# Finding a crystal with a given bulk modulus among crystals of space group R-3m

The question here is which of 11 crystals of space group R-3m has a bulk modulus of 30.80 GPa, within 5.00 GPa. The bulk modulus is calculated with MACE-MPA-0+D3(BJ) in MACE 0.3.16, one candidate at a time.

The table below lists the volume per atom of each candidate, taken from earlier calculations.

```
candidate  volume per atom (Å³)
Li7Ag2N3                  11.35
Bi3SbS6                   25.26
KSbS2                     25.81
Li7Au2N3                  11.21
MgZnO2                     9.67
Li7Cu2N3                  10.50
Al2AsCNO                  11.41
InAgO2                    15.14
MgHgO2                    13.53
Cu3AgO2                   13.92
Cs2HgS2O6                 18.69
```

In earlier results for crystals of space group R-3m, the bulk modulus was mostly lower when the volume per atom was larger. The next candidate is chosen with this in mind. For the first candidate, Li7Ag2N3, the bulk modulus comes out as 71.43 GPa. Since the result exceeds the target, the next choice is InAgO2, whose volume per atom of 15.14 Å³ is larger. It yields 104.43 GPa. Contrary to the rule of thumb, InAgO2 takes us further from the target. The volume per atom clearly does not decide everything, and we carry on. Since the result exceeds the target, the next choice is Bi3SbS6, whose volume per atom of 25.26 Å³ is larger. It yields 30.57 GPa. This crystal meets the target of 30.80 GPa, and the search stops after three runs.